I wanted to find the thickness of a film with (100) faces at which NbVO5 (Pmn2_1) has a band gap of 2.512 eV, give or take 0.030 eV, and used LAK in VASP 6.6.1 to get there. Before these calculations, the geometries had already been relaxed with PBE. I can only run the calculations at 3.7, 5.6, 7.4 and 9.3 Å, so the answer has to come from one of those settings.

I started at 5.6 Å and got 2.670 eV. The value is above the target, and with a single point I can't tell the direction, so I tried 3.7 Å next, which gives 2.832 eV.

The change moved away from the target, so the next run was at 7.4 Å, in the other direction, which gives 2.515 eV. That falls inside the tolerance, and the search took three runs in total.